# Setting the mean nearest-neighbour distance of Ti3Nb2C2N3 (Imm2) by adjusting the biaxial strain in the (001) plane

The task is to find the biaxial strain in the (001) plane that brings the mean nearest-neighbour distance of Ti3Nb2C2N3 (Imm2) to 2.1165 Å within 0.0020 Å. I use PBEsol in Quantum ESPRESSO 7.5 for each run. Runs are only possible at -2.25, -1.5, -0.75 and 0 %.

A first run at 0 % yields 2.1383 Å.

With the value too high, I use the fact that stretching a crystal usually moves its atoms apart and pick −1.5 % next. This gives 2.1169 Å.

The result lies within the tolerance, and I end the search.